Among 9 crystals of space group P-4m2, the aim is to find one whose volume per atom equals 26.2 Å³ to within 0.5 Å³. Candidates are calculated one after another with RPBE+D3 in VASP.

The following table gives the known mean atomic mass of every candidate.

```
candidate  mean atomic mass (u)
GaBP2                      35.6
Hg2SeS                    128.1
Al2SbAs                    62.7
AlBP2                      24.9
B2SbAs                     54.6
InBP2                      46.9
Ga2SbAs                    84.0
KLiH2Se2                   34.3
In2SbAs                   106.6
```

Among crystals of space group P-4m2, a higher mean atomic mass mostly goes with a larger volume per atom, according to earlier results. The search makes use of this.

1. The search starts with KLiH2Se2, whose volume per atom comes out as 22.8 Å³.
2. Too low a value calls for a higher mean atomic mass, so B2SbAs (54.6 u) follows. It gives 16.1 Å³.
3. The value for B2SbAs departs from the expected trend and moves away from the target. This shows that the mean atomic mass is not the sole influence. The search continues. Because the result is too low, In2SbAs is calculated next. Its mean atomic mass of 106.6 u is higher, and it yields 32.6 Å³.
4. A linear estimate from the last two results puts the target near a mean atomic mass of 86.4 u. The nearest remaining candidate is Ga2SbAs (84.0 u), which yields 26.5 Å³.

The crystal therefore meets the requirement, and no further candidate is examined.